For TaC (rock salt), we look for the pressure that brings the maximum zone-centre phonon frequency without LO shift to 576.0 cm⁻¹, allowing a tolerance of 1.0 cm⁻¹. Each run is a calculation with LDA in VASP. The calculations are limited to a fixed set of settings, namely 0, 2.5, 5 and 7.5 GPa, and no values in between are available.

The first calculation is done at 0 GPa. It gives 568.3 cm⁻¹. The first run used a setting at one end of the available range, and its value came out too low. Only settings on one side remain, so the next run uses 5 GPa. It gives 583.3 cm⁻¹. If we draw a straight line through the last two points, it meets the target near 2.6 GPa. We take 2.5 GPa, the closest setting we have, and obtain 575.9 cm⁻¹. That lies within the tolerance of the target, so the search ends here.